Among 14 films that contain sulfur, one with an electron affinity of 5.3 eV, within 0.1 eV, is wanted. Calculations with HSE06@PBE in GPAW 26.7.0 treat one candidate at a time. The structures used here come from an earlier relaxation with PBE.

Previous calculations supply the band gap for all candidates. They are listed below.

```
candidate         crystal structure                    film  band gap (eV)
Zn6Cd2S7O(11-20)                  –   8 Å, O at the surface            3.1
ZnHgS2(11-20)                  P3m1                   4.0 Å            3.2
Ge4SnTe4S(010)                   Cm                   8.4 Å            1.2
Y2Si2SO6(110)                     –  11 Å, S at the surface            5.4
Pb2SeS(110)                    P4mm                  12.3 Å            1.7
Ge2SnTe2S(010)                   Cm                   6.3 Å            0.9
Zn3HgS4(010)                     Cm                   3.9 Å            3.6
Hg3TeS2(110)                      –   7 Å, S at the surface            0.8
Cd5SeS4(11-20)                  R3m                   6.3 Å            2.5
MgCd2SeS2(11-20)               P3m1                   4.2 Å            3.3
ZnCdSeS(11-20)                 P3m1                   6.1 Å            2.8
NaLiAl2S4(11-20)               P3m1                   9.6 Å            3.4
HfSnS4(110)                    Imma                   7.8 Å            1.7
Ge3TeSeS(010)                    Cm                   6.0 Å            1.1
```

Among films that contain sulfur, a larger band gap has in earlier results mostly gone together with a smaller electron affinity. The search draws on this tendency.

1. Starting with Ge2SnTe2S(010), we obtain 4.0 eV.
2. The value lies below the target. A smaller band gap is called for, and Hg3TeS2(110), at 0.8 eV, gives 5.3 eV.

This lies within the tolerance. This crystal is the one that was sought.